## Screening crystals of space group Cm for a wanted effective electron mass

Search over 11 crystals of space group Cm for an effective electron mass of 0.31 mₑ within 0.01 mₑ. Method: PBE in Quantum ESPRESSO 7.5, one candidate per run.

The table lists the band gap of every candidate, as known from earlier calculations.

| candidate | band gap (eV) |
|---|---|
| Ga8As7P | 0.31 |
| AlGa5N6 | 2.08 |
| YAl2In2N5 | 1.16 |
| Mg4CdO5 | 1.88 |
| MgZn3Cd3O7 | 0.34 |
| Zn4B3SbO10 | 2.35 |
| Li2CuTeS3I | 1.10 |
| ZnCd3Te2Se2 | 0.40 |
| GaInBN3 | 1.24 |
| ScInN2 | 1.46 |
| Mg3BeO4 | 3.78 |

For crystals of space group Cm, earlier results link a larger band gap mostly to a larger effective electron mass. The next candidate is picked accordingly.

First: ZnCd3Te2Se2, giving 0.05 mₑ.

The result is too low. ScInN2, with the larger band gap of 1.46 eV, follows and gives 0.26 mₑ.

A straight line through the last two results puts the target at a band gap of about 1.71 eV. Nearest among those left is Mg4CdO5 (1.88 eV), which gives 0.32 mₑ.

The result meets 0.31 mₑ within the tolerance, and this crystal is the one looked for.